The goal is a density of 5.655 g/cm³ for Li2TaNbO6 (R3), with a tolerance of 0.010 g/cm³, and the setting we vary is the biaxial strain in the (0001) plane. Each run is a PET-MAD-S 1.6 calculation in UPET 0.3.1. We can only run the calculation at a fixed set of settings, namely 0, +1, +2 and +3 %.

The first run, at 0 %, gives 5.752 g/cm³.

The current value is too high. It is known that stretching a crystal usually lowers its density. Following that, the next setting is +1 %, with a result of 5.655 g/cm³.

That meets the target of 5.655 g/cm³ within the tolerance. The search took two runs in total.